Biaxial strain in the (001) plane required for a given density of ZnPbO2 (P4/nmm)

For ZnPbO2 (P4/nmm), the biaxial strain in the (001) plane is varied until the density equals 6.952 g/cm³ within 0.010 g/cm³. Each run uses PBE+D3(BJ) in CP2K. The available settings are restricted to 0, +1, +2 and +3 %.

Run 1 is made at 0 %. Result: 6.978 g/cm³. The current value is too high. Since stretching a crystal usually lowers its density, the next run moves to +2 %, which gives 6.862 g/cm³.

With the target bracketed by 0 % and +2 %, the setting +1 % is tried next and gives 6.912 g/cm³. Between 0 % and +1 % there is no further setting, and the target of 6.952 g/cm³ lies between their two results. Neither result is within the tolerance. The best available result is 6.978 g/cm³ for 0 %. A straight line through both results crosses 6.952 g/cm³ at about +0.4 %.